The shear modulus of Ga2O3 (C2/m) is to be brought to 79.04 GPa, within 1.00 GPa. The required share of Ga replaced by Al is found by runs with PET-OMAD-S, done in UPET. No settings other than 0, 25, 50, 75 and 100 % can be used for the runs.

The first run is made at 75 %. It gives 94.42 GPa.

This is too high. From one run, the direction is not known. So a second run is made at 25 %. It gives 79.74 GPa. The tolerance is met, so no further runs are needed.